Using r2SCAN+D4 in VASP 6.6.1, we looked for the biaxial strain in the (11-20) plane at which the density of SiC (wurtzite) equals 3.330 g/cm³ to within 0.009 g/cm³. The calculations can only be carried out at -1.6, -0.8, 0, +0.8 and +1.6 %, so the answer has to come from among these settings.

A first run at 0 % comes out at 3.247 g/cm³. Our current value is too low. Physics points the way here: stretching a crystal usually lowers its density. Following that, we moved to -0.8 % and obtained 3.292 g/cm³. Fitting a straight line through the two most recent results gives about -1.48 %, and the nearest setting, -1.6 %, yields 3.336 g/cm³. This meets the tolerance, and the search is finished.